## Selection among films that contain niobium by surface energy

The question is which of 10 films that contain niobium has a surface energy of 2.662 J/m², within 0.090 J/m². The surface energy is calculated for one candidate at a time with PBEsol in CP2K 2026.2.

Earlier calculations provide the mean nearest-neighbour distance for all candidates. The table gives them.

```
candidate     crystal structure    film  mean nearest-neighbour distance (Å)
TaNbRu2(110)             P4/mmm   4.3 Å                               2.6005
LaNbO4(001)              I4_1/a   8.8 Å                               1.9566
TiNbRu2(110)            Heusler   8.7 Å                               2.5973
Nb2CN(11-20)              P-3m1  10.5 Å                               2.1412
Ta2NbC3(001)               Immm  14.3 Å                               2.1701
NbNO(110)                I4_1md   7.0 Å                               1.8900
NbGaO4(010)                P2/c  16.7 Å                               1.9096
NbFeSb(110)        half-Heusler  10.4 Å                               2.4756
TiNbC2(110)              P4/mmm   6.6 Å                               2.1334
NbN(10-10)            NiAs type  10.2 Å                               2.1627
```

This search draws on earlier results for films that contain niobium. In those, the surface energy was mostly higher when the mean nearest-neighbour distance was larger. The next candidate is chosen accordingly.

First, TiNbC2(110) is calculated. It gives 1.748 J/m².

This is below the target. The next candidate should have a larger mean nearest-neighbour distance. The choice is NbFeSb(110) (2.4756 Å), which gives 2.154 J/m².

The target is higher. Hence TaNbRu2(110) is tried, whose mean nearest-neighbour distance is larger at 2.6005 Å. Its value is 2.604 J/m².

This is the crystal sought. The search stops after three runs.